Goal: among 11 crystals that contain oxygen, find one whose maximum zone-centre phonon frequency without LO shift is 815 cm⁻¹, allowing 70 cm⁻¹ either way. We run r2SCAN+D3(BJ) in the unnamed plane-wave code for one candidate at a time. The table below lists the mean nearest-neighbour distance for each candidate, as found in earlier calculations.

| candidate | mean nearest-neighbour distance (Å) |
|---|---|
| PaYO4 (I4_1/amd) | 2.30 |
| Mg2HfSiO6 (R3) | 1.87 |
| H9C12S2NO (P2_1/c) | 1.20 |
| TaNbIn2O8 (P2) | 1.96 |
| SiGeO4 (I4_1/a) | 1.66 |
| LuInCu2O4 (P-3m1) | 1.91 |
| SnO2 (CdI2 type) | 2.09 |
| CdHg3O4 (Pm) | 2.05 |
| YTaO4 (P-4m2) | 2.10 |
| BeO (P4_2/mnm) | 1.61 |
| Au2C2SN2O (Pm) | 1.45 |

In earlier results for crystals that contain oxygen, the crystals with a lower maximum zone-centre phonon frequency without LO shift were mostly the ones with a larger mean nearest-neighbour distance, so we use the mean nearest-neighbour distance to guide the search. Our first calculation is for SnO2. The result is 520 cm⁻¹. To bring the value up, we choose a crystal with a smaller mean nearest-neighbour distance, namely TaNbIn2O8 (1.96 Å). The result is 821 cm⁻¹. This is close enough to the target of 815 cm⁻¹, so the search ends with this crystal after two runs.